The aim of this part of the work was to locate the share of B replaced by Al for which the heat capacity at 300 K of BP (zinc blende) equals 20.8 J/(K·mol of atoms) within a tolerance of 0.3 J/(K·mol of atoms). The calculations were carried out with PET-OMAD-S in UPET 0.3.1. Since runs are possible only at 0, 25, 50, 75 and 100 %, the answer is restricted to these values.

The first calculation, at 0 %, gives 15.1 J/(K·mol of atoms). With the first run at the edge of the range giving too low a value, the search could continue in one direction only, and the run at 25 % then gave 17.2 J/(K·mol of atoms). From a linear estimate through the previous two runs, the target should lie at about 68 %. The closest setting that can be used is 75 %, and it gives 19.9 J/(K·mol of atoms). Drawing a straight line through the last two points suggests that the target is reached at roughly 92 %. At the nearest available setting, 100 %, the calculation yields 20.7 J/(K·mol of atoms). This value lies within the tolerance, so the search was complete after four runs.